We want the pressure at which RbI (rock salt) has a band gap of 4.53 eV. A deviation of up to 0.01 eV is acceptable. The calculations use MS2 in GPAW. Only the settings 0, 0.5, 1 and 1.5 GPa are open to us.

The search starts at 1.5 GPa, which gives 4.80 eV. The first run used an extreme setting. Its value is too high. Only settings on one side remain. The next run uses 0.5 GPa. It gives 4.63 eV.

A linear estimate from the last two runs points to about −0.09 GPa. The closest setting we can use is 0 GPa. The result there is 4.53 eV. That result is close enough to the target of 4.53 eV. The search stops here.